The aim was to find, among 10 crystals that contain selenium, a crystal with a static permittivity of 51 within 1. Calculations used PBEsol in the unnamed code, one candidate after another. The candidates and their band gap, taken from earlier calculations, are given below.

```
candidate         band gap (eV)
LaLuSe3 (Pnma)             1.65
Zn6Se5S (R3)               1.39
Ca3MgSe4 (Imm2)            1.99
Mg3ZnSe2S2 (C2)            2.49
ZnAlPSe (R3m)              1.98
MgSe (P4_2/mnm)            2.50
Mg4Te3Se (Pm)              2.00
Li2YSbSe4 (P2/m)           1.03
AlAgSiTeSe3 (P1)           1.75
MgZnSeS (Cc)               2.21
```

We guided the choice by a trend seen in earlier results for crystals that contain selenium. Those with a larger band gap mostly show a lower static permittivity.

1. We began with MgZnSeS, which gives 8.
2. The result falls short of the target. Zn6Se5S, with its smaller band gap of 1.39 eV, gives 10.
3. To raise the result, we chose Li2YSbSe4, whose band gap is smaller (1.03 eV). This gives 51.

Its value matches 51 within the tolerance, so this crystal is the one we looked for.